In this exercise, the formation energy of 11 crystals that contain lutetium is calculated one candidate at a time, using PBE in VASP 6.6.1, until one comes within 0.10 eV/atom of -3.61 eV/atom.

The following table gives the known mean atomic mass for each candidate.

```
candidate     structure  mean atomic mass (u)
LuTa2BiSe8           Cm                   115
La2LuAlO6            R3                    58
LuPb2            I4/mmm                   196
LaLuTl2S4          C2/m                   106
LuCr4Cd8         I4/mmm                    99
LuV4Fe2Si6         Immm                    51
La2LuAlO6            Cm                    58
Lu12Ga2FeNi2     I4/mmm                   142
LuGaNi             Pnma                   101
LuYSc2O6             Pm                    45
Lu3Co6Ge2         Im-3m                    93
```

In earlier results for crystals that contain lutetium, crystals with a higher mean atomic mass have usually had a higher formation energy. The search makes use of this trend. The search begins with LuPb2, for which the result is -0.13 eV/atom. The result is above the target, so we move to a crystal with a lower mean atomic mass. We choose Lu3Co6Ge2 (93 u), which gives -0.42 eV/atom. Since the value is too high, we try LuYSc2O6, whose mean atomic mass is lower at 45 u. The result is -3.55 eV/atom. The target of -3.61 eV/atom is met within the tolerance, so this is the crystal we wanted.